The task: find one of 12 point defects in crystals that contain gallium whose substitution energy is 8.242 eV, within 0.080 eV. We calculate candidates one by one with MACE-MPA-0+D3(BJ) in MACE.

Here is the change in volume per atom of each candidate, as known from earlier calculations.

| candidate | crystal structure | defect | change in volume (%) |
|---|---|---|---|
| YGa4InN6 | P3m1 | As-doped, cell of 36 atoms | 3.994 |
| ScGaO3 | Cm | Hg-doped, cell of 30 atoms | 3.035 |
| GaInN2 | R3m | Sn-doped, cell of 28 atoms | 2.034 |
| AlGa4InAs2P4 | Cm | Se-doped, cell of 36 atoms | 0.703 |
| AlGa2In3P6 | Cm | Pb-doped, cell of 36 atoms | 2.182 |
| Al3Ga3Sb4As2 | Cm | Si-doped, cell of 24 atoms | -2.126 |
| Ga4SeS3 | P3m1 | I-doped, cell of 32 atoms | 0.420 |
| GaSe | P6_3/mmc | Ge-doped, cell of 32 atoms | -0.345 |
| AlGaIn2O6 | Cm | Si-doped, cell of 30 atoms | -0.765 |
| GaIn3Se3S | P3m1 | Sb-doped, cell of 32 atoms | 0.075 |
| AlGaInP3 | P3m1 | Zn-doped, cell of 36 atoms | 0.163 |
| Ga3InTeSe3 | P3m1 | I-doped, cell of 32 atoms | -0.218 |

Earlier data on point defects in crystals that contain gallium show a trend. Those with a larger change in volume per atom mostly also have a higher substitution energy. We let this trend guide the search.

First we calculate Zn-doped AlGaInP3. We get 0.535 eV. Below the target. Next comes Hg-doped ScGaO3, with a larger change in volume per atom of 3.035 %. It gives 8.217 eV. So this crystal is the one we want. The search ends.